Finding the share of Ge replaced by Zn that gives Ni3Ge (Cu3Au type) a target net spin moment per atom

We want to find the share of Ge replaced by Zn at which Ni3Ge (Cu3Au type) has a net spin moment per atom of 0.292 μB, to within 0.010 μB, using r2SCAN in VASP 6.6.1. The crystal structures used here had been relaxed beforehand with PBEsol. Runs are only possible at the following settings: 25, 50, 75 and 100 %.

The first run, at 100 %, gives 0.358 μB. The first run used the setting at the very end of the range, and its result came out too high. That leaves only the settings on one side of it, so the next run used 50 %, which gave 0.234 μB.

Drawing a straight line through the last two results puts the target near 73 %, so we run at 75 %, the closest setting available, and get 0.290 μB. With that, the result sits within the tolerance of the target, and the search closes after three runs.

The table below lists every run described above, in the order they were carried out.

```
share replaced (%)  net moment per atom (μB)
100                                    0.358
50                                     0.234
75                                     0.290
```